**Tuning the mean nearest-neighbour distance of WB2 (P6_3/mmc) through the biaxial strain in the (10-10) plane**

The aim is to find the biaxial strain in the (10-10) plane that brings the mean nearest-neighbour distance of WB2 (P6_3/mmc) to 1.9262 Å within 0.0010 Å. We calculate this with r2SCAN in GPAW 26.7.0. We compute this quantity only at -2.4, -1.6, -0.8 and 0 %.

We start at 0 % and obtain 1.9347 Å. With the current value too high, we turn to -1.6 %, because stretching a crystal usually moves its atoms apart. This run yields 1.9184 Å. A straight line through the last two runs reaches the target at about -0.83 %. The nearest available setting, -0.8 %, gives 1.9265 Å. This result lies within the tolerance, and the search ends.